Target: a band gap of 1.72 eV for NbPb2SbO6 (Amm2), within 0.02 eV. Setting to vary: biaxial strain in the (010) plane. Each value is calculated with LAK in VASP. The crystal structures were relaxed beforehand with PBE. The available settings are -1, 0, +1 and +2 %. No other values can be run.

First run: 0 %. Result: 1.77 eV.

Too high. With one point the direction is unclear. A second run at +2 % gives 1.99 eV.

That moved away from the target. We turn around and try −1 %. The result is 1.68 eV.

Result: no setting works. −1 % and 0 % sit next to each other and bracket 1.72 eV. Neither is close enough. The nearest is −1 % at 1.68 eV. Interpolating linearly between them gives about −0.6 %.